The question is which of 12 crystals with the cubic Laves structure has a density of 5.85 g/cm³, within 0.40 g/cm³. I calculated the density for one candidate at a time, with PBE in VASP. The mean atomic mass is already known for each candidate. Here it is:

| candidate | mean atomic mass (u) |
|---|---|
| Ge2I | 90.7 |
| In2As | 101.5 |
| NiRu2 | 86.9 |
| TlO2 | 78.8 |
| TlOs2 | 194.9 |
| Ta2Mo | 152.6 |
| Zr2Ti | 76.8 |
| K2H | 26.4 |
| PtTe2 | 150.1 |
| ZnW2 | 144.4 |
| SnO2 | 50.2 |
| Al2Fe | 36.6 |

I went by a trend seen in earlier results for crystals with the cubic Laves structure. Those with a higher mean atomic mass mostly have a higher density.

In2As came first. Its density is 6.31 g/cm³. The result is above the target. I moved to a crystal with a lower mean atomic mass, Ge2I with 90.7 u. It comes out at 6.09 g/cm³. That settles it, after two runs in total.